The question here is the pressure at which FeSi (P2_13) attains a volume per atom of 10.09 Å³, within 0.03 Å³, and it is answered by calculations with PBEsol in VASP 6.6.1. Runs could be performed at 0, 4, 8, 12 and 16 GPa and at no other settings.

A first calculation at 0 GPa gives 10.69 Å³. The value so far was too high. Since pressure lowers the volume per atom, the next run moved to 4 GPa, which gave 10.52 Å³. Although the last step moved in the right direction, it fell short, and a run further on at 8 GPa gives 10.37 Å³. Drawing a straight line through the last two results puts the target near 15.5 GPa, so the next run is at 16 GPa, the closest setting available. It gives 10.09 Å³. Since this is within the tolerance of the target value, the search was complete after four runs.